The question addressed is at which thickness of a film with (110) faces the electron affinity of CsRbSnBr6 (F-43m) comes to 5.140 eV, within 0.020 eV. It is answered with PBE calculations in VASP. The available settings are limited to 3.9, 7.9, 11.8 and 15.7 Å.

The search is started at 7.9 Å, where 4.913 eV is obtained.

This is too low, and one run does not show which way to go, so a second run is made at 15.7 Å. It gives 5.144 eV. The tolerance is met, and the search is concluded after two runs.